### Screening crystals that contain sulfur by density

The goal is a crystal with a density of 5.09 g/cm³, within 0.10 g/cm³. The candidates are 12 crystals that contain sulfur. We compute them one after another with PET-MAD-S 1.6+D3(BJ) in UPET.

Each candidate is listed with its known mean atomic mass.

| candidate | structure | mean atomic mass (u) |
|---|---|---|
| In2SeS | Pmn2_1 | 85.17 |
| SbAsSeSI2 | Pm | 93.59 |
| Cd3SeS2 | P3m1 | 80.05 |
| GeSeS | P3m1 | 61.22 |
| Sb8Se5S7 | Pm | 79.67 |
| Sr2SO | R-3m | 55.82 |
| MoSeS | P-3m1 | 68.99 |
| Hf5Se4S6 | P3m1 | 93.38 |
| SiS2 | CdI2 type | 30.74 |
| Sn4SeS7 | P3m1 | 64.85 |
| GaAsS4 | I-4 | 45.48 |
| Cd4Se3S | P-43m | 89.83 |

Previous results on crystals that contain sulfur indicate that the density is mostly higher where the mean atomic mass is higher. The search relies on this trend.

We compute SiS2 first and obtain 2.86 g/cm³. The result is too low. We therefore pick a crystal with a higher mean atomic mass: Sb8Se5S7, at 79.67 u. It gives 5.09 g/cm³. With this result inside the tolerance, the search identifies this crystal and stops.